The question addressed is at which share of Te replaced by S the lattice parameter a of In2TeSe (single layer) comes to 3.939 Å, within 0.010 Å. It is answered with PET-OMAD-S calculations in UPET. The available settings are limited to 0, 33.3, 66.7 and 100 %.

At 66.7 %, a value of 4.003 Å is obtained in the first run. The value exceeds the target. Since the direction is not known from a single run, a second run is made at 100 %, giving 3.933 Å. The tolerance is met, and the search is concluded after two runs.